Find the number of layers for which the band gap of MoTe2 (P6_3/mmc) is 0.788 eV, to within 0.020 eV. The band gap comes from PBE calculations in CP2K. The geometries come from an earlier relaxation with rev-vdW-DF2, not from the method used for the values. The available settings are 1, 2, 3 and 4 layers. There are no runs at any other setting.

First run, at 3 layers: 0.849 eV.

2 layers next, since the result is too high and a single run shows no direction. It gives 0.963 eV.

That took us further off. On the other side, at 4 layers, the result is 0.782 eV.

Inside the tolerance. The search finishes after three runs.